The goal was to identify which of 11 titanium vacancies has a defect formation energy of 15.64 eV to within 0.50 eV. For this purpose, the defect formation energy was calculated with PBEsol in GPAW 26.7.0, one candidate after another.

For each candidate, the outward shift of the neighbours obtained in earlier calculations is given in the table below.

```
candidate   crystal structure                                                               defect  mean outward shift of neighbours (Å)
ZrTiO4                 Pmc2_1                                         Ti vacancy, cell of 23 atoms                                   0.3
TiRu                CsCl type                                         Ti vacancy, cell of 31 atoms                                   0.0
TiAl2Cu                P4/mmm                                         Ti vacancy, cell of 31 atoms                                   0.0
HfTi3Ge4                 Pmmm                 Ti vacancy (next to 8 Ge and 4 Ti), cell of 31 atoms                                   0.0
HfTi3O8                  Cmmm                           Ti vacancy (site 1 of 2), cell of 23 atoms                                   0.2
TiTaAl2                  Pmmm                                         Ti vacancy, cell of 31 atoms                                   0.0
Ti2AlN               P6_3/mmc                                         Ti vacancy, cell of 31 atoms                                   0.1
ZrTi3P2Te4                  –                    Ti vacancy (site 2 of 3), sheet, cell of 19 atoms                                   0.1
HfTiSi2                Pmc2_1                                         Ti vacancy, cell of 31 atoms                                   0.0
TiAl4Mo                  Amm2  Ti vacancy, −1% biaxial strain in the (010) plane, cell of 35 atoms                                   0.0
TiWSi4                   F222                                         Ti vacancy, cell of 35 atoms                                   0.0
```

The choice of candidates was guided by earlier results for titanium vacancies, in which a larger outward shift of the neighbours mostly goes together with a higher defect formation energy.

The initial calculation, for the Ti vacancy in TiAl4Mo, gives 1.84 eV.

The value falls short of the target, and we therefore selected the Ti vacancy in ZrTiO4, whose outward shift of the neighbours of 0.3 Å is larger. Its calculation gives 15.87 eV.

Its value matches the target of 15.64 eV within the tolerance, so this is the crystal that was sought.